We search 10 crystals with the rock-salt structure for a volume per atom of 16.0 Å³, within 0.9 Å³, calculating one candidate at a time with vdW-DF in VASP.

For every candidate, the mean atomic mass is known in advance:

| candidate | mean atomic mass (u) |
|---|---|
| PbS | 119.63 |
| ScS | 38.51 |
| BaS | 84.70 |
| AuPd | 151.69 |
| LaTe | 133.25 |
| NiO | 37.35 |
| CdO | 64.20 |
| InTe | 121.21 |
| NaI | 74.95 |
| HfC | 95.25 |

Within crystals with the rock-salt structure, earlier results link a higher mean atomic mass to a larger volume per atom in most cases. This points the search to the next candidate. We begin with NaI. Its volume per atom comes out as 35.9 Å³. Since the value exceeds the target, NiO follows, with a lower mean atomic mass of 37.35 u. It yields 9.8 Å³. The last two results, joined by a straight line, reach the target at a mean atomic mass of about 46.28 u. Next comes ScS, the closest left at 38.51 u, which gives 18.6 Å³. No crystal meeting the condition was found in three runs. Taken together with the guiding rule, the results narrow the wanted mean atomic mass to the interval between 37.35 u and 38.51 u. The untried candidates all lie outside it, so the search ends. The closest value obtained was 18.6 Å³, for ScS.